**Search for a target band gap in a set of crystals of space group P2**

Among 8 crystals of space group P2, a crystal with a band gap of 5.18 eV, within 0.20 eV, is sought. The candidates are calculated individually with r2SCAN in VASP 6.6.1. The structures used here are those obtained from an earlier relaxation with PBEsol.

Known values of mean atomic mass for the candidates are listed in the following table.

```
candidate   mean atomic mass (u)
AlCuW2O8                   48.85
Sn2Sb                     119.73
ZrSiO4                     30.55
ZrHfTiMoO8                 45.13
LuScTaNbO8                 51.81
SnCO4                      32.45
HfTaMoSi6                  69.32
AuSbTe2O8                  58.49
```

Previous calculations on crystals of space group P2 show that a smaller band gap is mostly found together with a higher mean atomic mass. The next candidate is chosen with this in mind.

The search starts with AuSbTe2O8, and the result is 0.93 eV.

The last value being too low, ZrSiO4 follows, with a lower mean atomic mass of 30.55 u. It returns 5.11 eV.

This is the crystal that was sought, and the search ends here.